Which of 13 crystals of space group P4/nmm has a density of 8.20 g/cm³ within 0.10 g/cm³? To answer this, candidates were calculated one after another using r2SCAN as implemented in VASP.

The table below lists the candidates together with their mean atomic mass, which is known in advance.

\begin{tabular}{lr}
\hline
candidate & mean atomic mass (u) \\
\hline
HgPbSe & 162.3 \\
LiLaBi2 & 141.0 \\
SrBiSb & 139.5 \\
In2SbAs & 106.6 \\
CoSiGe & 53.2 \\
ZrPbN2 & 81.6 \\
BaScGeF & 68.5 \\
NaZnSb & 70.0 \\
YCuAs2 & 75.6 \\
Mg4SiGe & 33.0 \\
BaHI & 88.4 \\
BaZnAsF & 74.2 \\
LaClO & 63.5 \\
\hline
\end{tabular}

Previous results for crystals of space group P4/nmm show a general tendency for the density to be higher when the mean atomic mass is higher, and candidates were chosen with this in mind. For CoSiGe, taken first, the result is 6.55 g/cm³. Since the result is too low, a candidate with a higher mean atomic mass was selected, namely BaHI (88.4 u), which gives 5.03 g/cm³. For BaHI, the value departs from the target instead of approaching it. The mean atomic mass alone therefore does not account for the trend. Since the result is too low, a candidate with a higher mean atomic mass was selected, namely HgPbSe (162.3 u), which gives 9.26 g/cm³. Joining the last two points by a straight line suggests a mean atomic mass of roughly 143.8 u. We therefore calculated LiLaBi2 (141.0 u), the closest of those left, obtaining 8.15 g/cm³. This is the crystal sought, identified after four runs.